### ZnCl2 (Pna2_1): setting the lattice parameter b by varying the share of Zn replaced by Mg

For ZnCl2 (Pna2_1), the share of Zn replaced by Mg is sought at which the lattice parameter b comes to 8.030 Å (within 0.020 Å). Calculations with r2SCAN in VASP were used for this. Apart from 0, 25, 50, 75 and 100 %, no settings are accessible to the runs.

At 25 %, a value of 7.814 Å is obtained. Because the value lies below the target and the direction is unknown after one run, a run at 75 % followed. It gives 8.020 Å. The result is close enough to the target of 8.030 Å, and two runs were needed in total.